## A worked search through crystals that contain phosphorus for a given band gap

Here it is shown how one of 14 crystals that contain phosphorus can be found with a band gap within 0.09 eV of 2.11 eV. Each calculation is made with BLYP in VASP 6.6.1 and covers a single candidate. A different method, PBEsol, had been used to relax the crystal structures before these calculations were made.

The following table lists the mean atomic mass of each candidate, which is already known.

<table>
<tr><th>candidate</th><th>structure</th><th>mean atomic mass (u)</th></tr>
<tr><td>ScBAsP</td><td>R3m</td><td>40.4</td></tr>
<tr><td>BSbAsP</td><td>R3m</td><td>59.6</td></tr>
<tr><td>Al5AsP4</td><td>R3m</td><td>33.4</td></tr>
<tr><td>BeSnP2</td><td>I-42d</td><td>47.4</td></tr>
<tr><td>AlGa2AsP2</td><td>P3m1</td><td>50.5</td></tr>
<tr><td>P2O5</td><td>Fdd2</td><td>20.3</td></tr>
<tr><td>AlP</td><td>wurtzite</td><td>29.0</td></tr>
<tr><td>Ba8P4H2O</td><td>I4/mmm</td><td>82.7</td></tr>
<tr><td>AlGa2SbP2</td><td>P3m1</td><td>58.4</td></tr>
<tr><td>P2Se5</td><td>Fdd2</td><td>65.3</td></tr>
<tr><td>SiGeP2</td><td>Cm</td><td>40.7</td></tr>
<tr><td>P2S5</td><td>Fdd2</td><td>31.7</td></tr>
<tr><td>In5AsP4</td><td>R3m</td><td>77.3</td></tr>
<tr><td>Al2GaIn2P5</td><td>R3m</td><td>50.8</td></tr>
</table>

Earlier results for crystals that contain phosphorus show that those with a higher mean atomic mass mostly have a smaller band gap. This is used to guide the choice of the next candidate.

First, BeSnP2 is calculated, and a value of 1.03 eV is found. The value is too low. The next candidate is therefore Al5AsP4, whose mean atomic mass of 33.4 u is lower, and 1.53 eV is found for it. This result is too low, so a crystal with a lower mean atomic mass is chosen next: AlP, whose mean atomic mass is 29.0 u. It gives 2.14 eV. The crystal that was sought has thus been found.